We determine the biaxial strain in its plane at which the mean nearest-neighbour distance of GeBiSbSe4 (single layer) reaches 2.7715 Å within 0.0020 Å, using LDA calculations in GPAW. Calculations are available only at the following settings: -1.2, 0, +1.2 and +2.4 %.

At 0 %, the initial calculation yields 2.7576 Å. The result so far is too low. Given that stretching a crystal usually moves its atoms apart, +2.4 % is chosen next and yields 2.7782 Å. A linear fit to the two most recent results places the target near +1.6 %. At +1.2 %, the nearest setting available, the result is 2.7677 Å. The search terminates with no qualifying setting. Between the neighbouring settings +1.2 % and +2.4 % the result crosses the target of 2.7715 Å, but both values miss it by more than the tolerance. +1.2 % comes closest with 2.7677 Å, and linear interpolation locates the target at roughly +1.6 %.